The task is to determine the biaxial strain in the (100) plane that brings the density of Nb2AsP (Imm2) to 7.246 g/cm³ within 0.010 g/cm³. All runs use PBEsol in VASP 6.6.1. Calculations can be carried out for -1, 0, +1 and +2 % only, and at no other setting.

The search starts at 0 %, which gives 7.415 g/cm³.

Stretching a crystal usually lowers its density. With the value too high, this points to +2 % as the next setting. Result: 7.247 g/cm³.

The run at +2 % gives 7.247 g/cm³, which meets the target of 7.246 g/cm³. Total: two runs.